I went looking among 9 crystals of space group R-3m that contain rhodium for one with a Fermi velocity of 2.3 ×10⁵ m/s (tolerance 0.1 ×10⁵ m/s), running FLEUR with PBE on one candidate after another. The crystal structures I started from were relaxed with PBEsol.

These are the candidates, each with its known mean atomic mass:

```
candidate  mean atomic mass (u)
Co2RhRu                   80.46
TiRh                      75.39
Co2RhIr                  103.25
NaRhO2                    39.47
Co2NiRh                   69.87
NiRh                      80.80
CoRh                      80.92
RhRu                     101.99
Co2PtRh                  103.96
```

I chose with one rule in mind: for crystals of space group R-3m that contain rhodium, earlier results show the mean atomic mass and the Fermi velocity mostly rise together, so a higher mean atomic mass points to a higher Fermi velocity. The first candidate was CoRh. Its Fermi velocity is 3.6 ×10⁵ m/s. Too high. Next I took Co2NiRh, whose mean atomic mass is lower (69.87 u), and got 2.9 ×10⁵ m/s. The result exceeded the target, and a candidate with a lower mean atomic mass was chosen, NaRhO2 at 39.47 u. This gave 1.5 ×10⁵ m/s. I've now made three runs in total and found no crystal that fits. Given the rule I followed in choosing candidates, the results point to a mean atomic mass somewhere from 39.47 u to 69.87 u, yet no remaining candidate sits in that interval. Co2NiRh came nearest, with 2.9 ×10⁵ m/s.